This section looks for the share of As replaced by Sb at which GaB5As6 (Cm) has a formation energy of -0.030 eV/atom. A deviation of 0.020 eV/atom is allowed. The calculations use r2SCAN in VASP 6.6.1. Runs are possible only at the following settings: 0, 33.3, 50, 83.3 and 100 %.

The first calculation is at 83.3 %. The result is 0.289 eV/atom.

This value is too high. One run does not show which way to go. So a second run is made at 33.3 %. It gives 0.135 eV/atom.

The result is closer to the target, but not close enough. I continued in the same direction to 0 %. There the result is -0.035 eV/atom.

This result is within the tolerance of the target. The search ends here.

Between the runs, an interpolation puts exactly -0.030 eV/atom at about 1.0 %.

The following table gives each run in the order of calculation.

| share replaced (%) | formation energy (eV/atom) |
|---|---|
| 83.3 | 0.289 |
| 33.3 | 0.135 |
| 0 | -0.035 |